For MoSe2 (P6_3/mmc), the number of layers required to bring the electron affinity to 3.94 eV, within 0.02 eV, was established by a series of LDA calculations with PySCF 2.15.1. Prior to these calculations, all structures were relaxed at the rev-vdW-DF2 level. Runs can be performed only at the settings 1, 2, 3 and 4 layers, and no intermediate values are accessible.

A first run at 3 layers gave 4.20 eV. The first result is above the target, so a second point at 2 layers was calculated to find the direction of change. A value of 4.12 eV was obtained. The direction of the last step was correct, but a larger change was needed. At 1 layer, a value of 3.94 eV was found. This is within the tolerance, and the search was therefore ended.